**Determination of the share of Ba replaced by Sr that yields a prescribed volume per atom in Ba3Zr2SnO9 (Cmmm)**

The share of Ba replaced by Sr at which the volume per atom of Ba3Zr2SnO9 (Cmmm) reaches 14.100 Å³, within 0.030 Å³, is sought here by calculations with PBEsol in SIESTA. The settings considered here are restricted to 0, 33.3, 66.7 and 100 %.

Starting at 100 %, the calculation gives 13.915 Å³. The first calculation used the setting at one end of the range and gave a value below the target. The search was accordingly restricted to the remaining side, where 66.7 % yielded 14.111 Å³. With this value, the target of 14.100 Å³ is met within the tolerance, so the search was ended after two runs.